We search 12 crystals that contain palladium for one with a maximum atomic spin moment of 3.058 μB, within 0.100 μB, and calculate each candidate in turn with PBE in SIESTA. All structures come from a prior relaxation with PBEsol.

Earlier calculations give the density of states near the Fermi level for every candidate, as the following table shows.

```
candidate     structure  DOS within 0.2 eV of the Fermi level (states/eV per atom)
Co2Pd          P6_3/mmc                                                       1.16
Ni2Pd          P6_3/mmc                                                       1.95
MnPd3        Cu3Au type                                                       0.90
MnFeCoPd           Pmmm                                                       1.44
CoNi4Pd5          P-6m2                                                       1.69
Fe5Co2Ni2Pd      P4/mmm                                                       1.08
GaCo6PdN2        P4/mmm                                                       1.05
Ni2Pd              Immm                                                       1.59
Li2MgMnPd4         R-3m                                                       0.24
LaCoPdSi2         I-4m2                                                       0.58
FeNi2Pd2Pt           C2                                                       0.98
Fe3CoPd2           P3m1                                                       1.03
```

Among crystals that contain palladium, a higher density of states near the Fermi level mostly goes with a smaller maximum atomic spin moment, according to earlier results. This guides which candidate we try. We begin with MnPd3 and obtain a maximum atomic spin moment of 3.861 μB. The result is too high. Next comes Co2Pd, whose density of states near the Fermi level is higher at 1.16 states/eV per atom, and it yields 1.900 μB. From the last two points, a straight line gave about 1.01 states/eV per atom for the density of states near the Fermi level at the target. Fe3CoPd2, with 1.03 states/eV per atom, was nearest among those left and gave 2.813 μB. Fitting a straight line to the last two results gives about 1.00 states/eV per atom for the density of states near the Fermi level. The closest candidate left is FeNi2Pd2Pt (0.98 states/eV per atom), which yields 3.078 μB. The search therefore ends with this crystal as the one we are looking for.